We want to find the pressure at which AlB3P2N2 (P3m1) has a lattice parameter c of 12.2570 Å, to within 0.0020 Å, using GFN1-xTB calculations in tblite. Calculations are available only at the following settings: 0, 0.5, 1 and 1.5 GPa.

The search opens with a run at 1.5 GPa, which gives 12.2216 Å. With the result too low, we can rely on a simple physical fact: pressure usually shortens the lattice parameters. The setting that this suggests next is 1 GPa, and it gives 12.2336 Å. Following a straight line through the previous two results leads to about 0.02 GPa, so the next run is at 0 GPa. It gives 12.2571 Å. This is close enough to 12.2570 Å to end the search, which took three runs in total.